**The refractive index of crystals of two elements: selecting a candidate with a desired value**

Among 11 crystals of two elements, a crystal is sought with a refractive index of 1.84, within a tolerance of 0.05. The refractive index of each candidate is calculated in turn with PBEsol, using Quantum ESPRESSO 7.5.

Previous calculations supply the following values of the minimum direct gap for the candidates.

```
candidate    structure  minimum direct gap (eV)
GaN          rock salt                    2.819
AlN        zinc blende                    4.046
LiBr         rock salt                    4.985
CsBr         rock salt                    4.345
TiO2          fluorite                    1.815
KCl          CsCl type                    5.228
CsO               Immm                    1.828
Rb2S              Pnma                    2.050
ZrO2            rutile                    3.608
ZnS        zinc blende                    2.095
MgSe         rock salt                    2.503
```

For crystals of two elements, earlier results suggest that a larger minimum direct gap usually accompanies a lower refractive index, and the candidates are chosen with this in mind.

The search begins with AlN, whose refractive index is calculated to be 2.15. Since the value exceeds the target, the next candidate should have a larger minimum direct gap. The choice falls on LiBr (4.985 eV), which gives 1.89. This identifies the crystal sought, and the search concludes after two runs.